At which biaxial strain in the (001) plane does the band gap of ZnCu2SiTe4 (I-42m) reach 0.73 eV, within 0.01 eV? We answer this with calculations using GLLB-SC in GPAW. A different method, HSE06, was used earlier to relax the crystal structures. The available settings are 0, +0.8, +1.6 and +2.4 %, and runs can only be done at these values.

We start at +1.6 % and get 0.86 eV. Since the value is too high and we do not yet know which way to go, we add a run at +2.4 %, which gives 0.74 eV. Good, that lies within the tolerance of the target value. The search ends here.